# Search over strain along [010] under uniaxial stress for a wanted density of Ba2SrTi3O9 (Cmmm)

This search looked for the strain along [010] under uniaxial stress that brought the density of Ba2SrTi3O9 (Cmmm) to 5.813 g/cm³, with a tolerance of 0.005 g/cm³, using rigid-ion Morse in LAMMPS 22 Jul 2025. Runs were possible only at the following settings: -3.6, -2.4, -1.2 and 0 %.

The first run, at −1.2 %, gave 5.754 g/cm³.

Because stretching a crystal usually lowers its density, a result that was too low indicated which side to search next. The workflow ran −3.6 % and obtained 5.815 g/cm³.

This value was accepted as within the tolerance, which ended the search.

Interpolating between the runs, exactly 5.813 g/cm³ would have been reached at about −3.52 %.